**Matching a target maximum zone-centre phonon frequency without LO shift among crystals of space group P-6m2**

Calculations with PET-OMAD-S+D3(BJ) in UPET were made for one candidate after another, to find among 11 crystals of space group P-6m2 one with a maximum zone-centre phonon frequency without LO shift of 300 cm⁻¹ within 30 cm⁻¹.

The following table gives the mean nearest-neighbour distance of the candidates, as found in earlier calculations.

\begin{tabular}{lr}
\hline
candidate & mean nearest-neighbour distance (Å) \\
\hline
Mg3BiAs2P & 2.553 \\
Ca2BrCl3 & 2.638 \\
Sr2IBr3 & 2.942 \\
NaVSeS & 2.483 \\
YHSe & 2.402 \\
B2PN & 1.680 \\
WMo3S8 & 2.381 \\
WMoS4 & 2.384 \\
Cd2BrCl3 & 2.531 \\
AlGa3B4Sb4N4 & 1.998 \\
Sc5AlN6 & 2.086 \\
\hline
\end{tabular}

For crystals of space group P-6m2, earlier results showed that the maximum zone-centre phonon frequency without LO shift was mostly lower where the mean nearest-neighbour distance was larger. The search made use of this.

Sc5AlN6 was calculated first and gave 775 cm⁻¹. Since the value was above the target, the search moved to a larger mean nearest-neighbour distance with NaVSeS, at 2.483 Å, which gave 447 cm⁻¹. A straight line through the last two results put the target at a mean nearest-neighbour distance of about 2.661 Å. Of the remaining candidates, Ca2BrCl3 (2.638 Å) came nearest and gave 307 cm⁻¹. This was the crystal that had been looked for, and the search ended.